We sought the biaxial strain in the (001) plane at which SiGe2C (P-4m2) had a strain normal to the plane of 1.323 %, within 0.100 %, and answered the question with PBE in VASP. Only the settings -2, -1, +1 and +2 % were open to calculation.

The first run, at -1 %, gave 0.657 %. Because a crystal that is stretched in a plane usually gets thinner across it, and the value up to this point was too low, -2 % was taken as the next setting. It yielded 1.315 %. This lay within the tolerance of the target, and the search ended there after two runs.